I looked for a crystal among 10 crystals of space group P4/mmm that contain nitrogen with a mean nearest-neighbour distance of 2.2496 Å, give or take 0.0100 Å. Each candidate was calculated in turn with PET-OMat-S in UPET. This table gives the mean atomic mass of each candidate, known before the search.

| candidate | mean atomic mass (u) |
|---|---|
| Hf2ZnIN3 | 84 |
| HfWN2 | 98 |
| Sc3InN4 | 38 |
| Fe7NiN2 | 48 |
| Al3InN4 | 31 |
| ZrTaCN | 75 |
| ZrTiN2 | 42 |
| HfCrN2 | 65 |
| Ta2SiN | 101 |
| Lu5Y2GaN8 | 77 |

For crystals of space group P4/mmm that contain nitrogen, earlier results point to a pattern: a higher mean atomic mass usually comes with a larger mean nearest-neighbour distance. That is what I went by here.

First candidate: Al3InN4, with 2.0112 Å.

Too low. I moved to Hf2ZnIN3, whose mean atomic mass is higher at 84 u, and got 2.2922 Å.

That is too high, so next is a crystal with a lower mean atomic mass: ZrTaCN, with 75 u. It gives 2.2590 Å.

This crystal fits the target within the tolerance, and I stopped the search after three runs.